The aim here is to find the biaxial strain in the (100) plane at which the density of AlGaCo2 (P4/mmm) reaches 7.387 g/cm³, within 0.008 g/cm³. This is done with calculations using PBE in GPAW. It should be kept in mind that runs are possible only at -0.8, 0, +0.8 and +1.6 %.

The search starts at 0 %, where the result is 7.505 g/cm³. Because stretching a crystal usually lowers its density, and the value at this point is too high, it makes sense to move to +0.8 %. This run gave 7.449 g/cm³.

From the last two runs, a straight line would reach the target near +1.69 %. Since the nearest available setting is +1.6 %, the next run uses it and gives 7.385 g/cm³. This result is close enough to the target of 7.387 g/cm³, and the search stops after three runs.

For reference, the runs described so far are summarised below in the order in which they were done.

| strain (%) | density (g/cm³) |
|---|---|
| 0 | 7.505 |
| 0.8 | 7.449 |
| 1.6 | 7.385 |